For GaN (rock salt), the share of N replaced by P is sought at which the density equals 5.3 g/cm³ to within 0.1 g/cm³. The runs were made in the unnamed code with r2SCAN+SOC. The choice of setting is confined to 0, 25, 50, 75 and 100 %, as runs cannot be performed anywhere else.

A first run was made at 0 %, giving 7.4 g/cm³. The first run was made at an end of the available range, and the value obtained was too high. Only settings on one side therefore remain, and 25 % is used next. A value of 6.4 g/cm³ is obtained. A straight line through the last two runs reaches the target at about 53 %. The nearest available setting, 50 %, was run next and gave 5.7 g/cm³. According to a straight line through the last two points, the target lies at about 64 %. A run at the nearest setting, 75 %, yielded 5.3 g/cm³. This agrees with the target of 5.3 g/cm³ within the tolerance. The search is therefore completed, after four runs.